Among 13 crystals of three elements, we look for one with a bulk modulus of 65.9 GPa, within 6.0 GPa, calculating the bulk modulus with MACE-MPA-0 in MACE for one candidate at a time. Earlier calculations give the volume per atom for every candidate, as summarised in the following table.

| candidate | volume per atom (Å³) |
|---|---|
| TaRu3O8 (Cmmm) | 11.219 |
| Ta3Nb3Al4 (Amm2) | 17.097 |
| CdHgS2 (P4/mmm) | 21.494 |
| Cu3Pd3Sn2 (P-6m2) | 15.646 |
| LaCd2Ge2 (P-3m1) | 25.624 |
| MnAl2Ni3 (I4/mmm) | 12.188 |
| SrMgB8 (Pmn2_1) | 9.960 |
| Co2CuW (P3m1) | 12.700 |
| CoCuAu (P3m1) | 14.042 |
| NiPtMo (Imm2) | 14.020 |
| Hf3V2Al3 (P6_3/mcm) | 17.416 |
| Ta3SeS3 (Cm) | 18.122 |
| SiGe2Sn (Pmm2) | 25.177 |

Among crystals of three elements, a larger volume per atom has mostly gone together with a lower bulk modulus in earlier results. This trend guides which candidate we try next.

For CoCuAu, the first candidate, we obtain 144.3 GPa. This is too high, so we turn to a crystal with a larger volume per atom: CdHgS2, whose volume per atom is 21.494 Å³. It gives 68.2 GPa. This is within the tolerance of the target value, so this crystal is the one we were looking for, found after two runs.